The density of Cd2TeSe (P3m1) was calculated with UPET 0.3.1 at the PET-OMat-S level for several values of the biaxial strain in the (0001) plane, until a value of 5.224 g/cm³ was reached within 0.020 g/cm³. No runs are possible at settings other than -3, -1.5, 0, +1.5 and +3 %.

A value of 5.620 g/cm³ resulted from the initial run at -3 %.

The value obtained so far was too high. Since stretching a crystal usually lowers its density, the search moved to -1.5 %, which gave 5.517 g/cm³.

The target is reached at about +2.8 % according to a straight line through the last two results. At +3 %, the closest available setting, 5.222 g/cm³ was found.

With this value, the target is reproduced within the tolerance, and the search was terminated.

The table below gives all of the preceding runs, arranged in the order of their execution.

```json
[
  {"strain (%)": -3, "density (g/cm³)": 5.620},
  {"strain (%)": -1.5, "density (g/cm³)": 5.517},
  {"strain (%)": 3, "density (g/cm³)": 5.222}
]
```